We search for the pressure that brings the lattice parameter b of TaVO5 (Pm) to 3.611 Å within 0.002 Å, using r2SCAN in VASP 6.6.1. The available runs cover 0, 1.5, 3 and 4.5 GPa and no settings in between.

Starting at 0 GPa, the result is 3.642 Å. The current result is too high, and pressure usually shortens the lattice parameters. The search therefore tries 3 GPa next and obtains 3.611 Å. This lies within the tolerance around the target of 3.611 Å, so the search stops after two runs.